## Finding a crystal with the required Debye temperature among crystals of space group Cm

The Debye temperature is to be 412 K, within 10 K, for one of 11 crystals of space group Cm. Candidates are calculated singly with SevenNet-0, using SevenNet. Earlier calculations give the mean nearest-neighbour distance of each candidate, listed below.

| candidate | mean nearest-neighbour distance (Å) |
|---|---|
| Al3Ga4InN8 | 1.942 |
| Ga2InSb3 | 2.728 |
| NbW2CN2 | 2.177 |
| NiCu2Ag | 2.528 |
| ZrHf4W3C8 | 2.237 |
| Ga5InSb3As3 | 2.563 |
| SnPb2SeS2 | 2.908 |
| ZnGaAgSe3 | 2.477 |
| MgCd4HgSeS5 | 2.551 |
| ScAlGaInSe6 | 2.545 |
| Al3InSn2O8 | 1.925 |

Earlier results for crystals of space group Cm show that those with a larger mean nearest-neighbour distance mostly have a lower Debye temperature. This guides the choice.

Starting with SnPb2SeS2, the calculated Debye temperature is 148 K.

The result is too low, so a crystal with a smaller mean nearest-neighbour distance comes next: ZnGaAgSe3, with a mean nearest-neighbour distance of 2.477 Å. It gives 189 K.

Too low. We therefore take Al3Ga4InN8, whose mean nearest-neighbour distance is smaller (1.942 Å), and obtain 607 K.

The linear estimate for the mean nearest-neighbour distance is about 2.192 Å. The nearest candidate left is NbW2CN2 (2.177 Å), giving 460 K.

A straight line through the last two results puts the target at a mean nearest-neighbour distance of about 2.254 Å. Of those left, ZrHf4W3C8 is nearest (2.237 Å) and gives 407 K.

That matches the target within the tolerance, and the search is complete after five runs.